The biaxial strain in the (001) plane that gives Ga2InBAs4 (Pm) a chosen volume per atom

The task is to find a biaxial strain in the (001) plane for Ga2InBAs4 (Pm). At that biaxial strain in the (001) plane, the volume per atom should be 22.828 Å³, within 0.060 Å³. Calculations with r2SCAN in GPAW answer this. The settings at which a calculation may be performed are restricted to 0, +1.2, +2.4 and +3.6 %.

A first calculation at 0 % gives 21.685 Å³. So far the result was too low. It is known that stretching a crystal usually gives it more volume. That pointed to +1.2 % as the next setting. The run gave 22.063 Å³. The last two runs give a straight line. That line hits the target at roughly +3.6 %. So the next run is at +3.6 %. It yields 22.842 Å³. The result 22.842 Å³ at +3.6 % is close enough to 22.828 Å³. It took three runs to get there.